Which strain along [001] under uniaxial stress brings the band gap of Ca4ZnO5 (I4/mmm) to 2.492 eV, within 0.008 eV? Calculations with PBE, done in VASP, settle this. The available settings are -0.8, 0, +0.8 and +1.6 %. No other setting can be run.

Start at 0 %. The run gives 2.439 eV. The value so far is too low. A second run follows at -0.8 %, to see which way to go. Result: 2.495 eV. This is within the tolerance. The search ends.